The thickness of a film with (110) faces at which BeSe (zinc blende) reaches a given minimum direct gap

To find the thickness of a film with (110) faces at which BeSe (zinc blende) has a minimum direct gap of 3.424 eV (within 0.020 eV), calculations were run with r2SCAN using the unnamed code. The settings covered by the runs are 3.7, 9.2, 14.6 and 20.1 Å. No other settings can be checked with this data.

Starting at 3.7 Å, the calculation gives 4.613 eV.

The search started at one end of the available settings. That first value is too high, so the remaining candidates all lie on one side, and 14.6 Å comes next. Its result is 3.370 eV.

One of the runs at 3.7 Å and 14.6 Å is above the target and the other below, so 9.2 Å is tried next. It gives 3.429 eV.

This is within the tolerance, and the search ends after three runs.

The runs described above are summarised in the table below, in the order in which they were performed.

| thickness (Å) | minimum direct gap (eV) |
|---|---|
| 3.7 | 4.613 |
| 14.6 | 3.370 |
| 9.2 | 3.429 |